**Finding a crystal with a given maximum zone-centre phonon frequency without LO shift among crystals that contain bismuth**

Here it is shown how one of 13 crystals that contain bismuth can be found with a maximum zone-centre phonon frequency without LO shift within 8.0 cm⁻¹ of 155.1 cm⁻¹. Each calculation is made with PBE+D3(BJ) in VASP 6.6.1 and covers a single candidate. For each candidate, the mean nearest-neighbour distance has been calculated before. The values are as follows.

| candidate | structure | mean nearest-neighbour distance (Å) |
|---|---|---|
| Bi2Sb2Te3S3 | R3m | 2.8604 |
| BiSCl | Pnma | 2.7296 |
| ScBiS2O | P4/nmm | 2.4130 |
| BiSbS3 | R3m | 2.7349 |
| BiBr3 | C2/m | 2.8854 |
| Bi2Te2S | R3m | 2.9707 |
| BiPTe2S | R3m | 2.8135 |
| InBi3Se3S3 | R3m | 2.7876 |
| BiTeCl | P6_3mc | 2.9903 |
| BiSbI6 | R3 | 3.0406 |
| AuBiAsI | R3m | 2.6134 |
| NbBiSe4 | P-6m2 | 2.7547 |
| BaBiS2F | P4/nmm | 2.6298 |

The choice of candidates can be guided by earlier results for crystals that contain bismuth. In those, the maximum zone-centre phonon frequency without LO shift was mostly lower when the mean nearest-neighbour distance was larger.

The search is started with BiBr3. Its maximum zone-centre phonon frequency without LO shift comes out as 164.8 cm⁻¹.

A larger mean nearest-neighbour distance should bring the value down, so Bi2Te2S is chosen, with 2.9707 Å. Its result is 199.4 cm⁻¹.

The rule of thumb does not hold for Bi2Te2S: its result has moved away from the target. Other factors besides mean nearest-neighbour distance must play a part, and the search is continued. A larger mean nearest-neighbour distance should bring the value down, so BiSbI6 is chosen, with 3.0406 Å. Its result is 151.3 cm⁻¹.

The target, 155.1 cm⁻¹, is met within the tolerance, so the search ends with this crystal after three runs.